I want to find the pressure at which MnCrO4 (Cmmm) has a lattice parameter b of 6.17 Å, to within 0.01 Å. The runs use PBEsol in VASP. For reference, the settings that can be run are 0, 5, 10 and 15 GPa. Values in between cannot be computed directly.

The run at 0 GPa comes out at 6.21 Å. So far the result is too high. It is known that pressure usually shortens the lattice parameters. That points to 10 GPa as the next setting, and it gives 6.13 Å. A linear estimate from the last two points puts the target near 5.0 GPa. I run at 5 GPa, the closest setting, and get 6.17 Å. This lies within the tolerance of the target, so the search ends here.